The task is to find the biaxial strain in the (001) plane that brings the volume per atom of Ba3Ti2SnO9 (Cmmm) to 12.97 Å³, within 0.03 Å³. Each run is a calculation with rigid-ion Morse in LAMMPS 22 Jul 2025. Only the settings -2, -1, 0, +1 and +2 % are available for the calculations.

A first calculation at 0 % yields 13.22 Å³.

We have a value that is too high. It is known that stretching a crystal usually gives it more volume. That points the search toward −2 %. With −2 % we obtain 12.96 Å³.

The value matches the target within the tolerance. The search is complete after two runs.

For exactly 12.97 Å³, interpolation between the runs suggests about −1.92 %.